**Finding the shear strain between [001] and [110] that gives InAlSb2 (P-4m2) the wanted band gap**

I want to know at which shear strain between [001] and [110] the band gap of InAlSb2 (P-4m2) comes to 0.434 eV, within 0.006 eV. To find out, I run LDA calculations in VASP 6.6.1. I can only run the calculation at the following settings: 0, +1.5, +3 and +4.5 %.

At 0 % the calculation gives 0.558 eV. My first run used a setting at the end of the range, and its value came out too high. Only settings on one side remain, so I try +3 % next, which gives 0.494 eV. Fitting a straight line through the two latest runs, I estimate +5.8 %. At +4.5 %, the closest setting available, the value is 0.430 eV. With this I have reached 0.434 eV within the tolerance, after three runs in all.